Finding the strain along [110] under uniaxial stress at which HfO2 (P4_2/nmc) reaches a target mean nearest-neighbour distance

At which strain along [110] under uniaxial stress does the mean nearest-neighbour distance of HfO2 (P4_2/nmc) reach 2.0542 Å, within 0.0006 Å? Calculations with r2SCAN in VASP answer this. Calculations can be done at -1.6, -0.8, 0, +0.8 and +1.6 % and at no other setting.

A first calculation at -0.8 % yields 2.0480 Å. It is known that stretching a crystal usually moves its atoms apart. With the current value too low, the search continues at 0 %, which yields 2.0514 Å. A linear estimate from the last two runs puts the target at about +0.66 %. The nearest available setting, +0.8 %, gives 2.0541 Å. With this value the target of 2.0542 Å is met, and no further run is needed.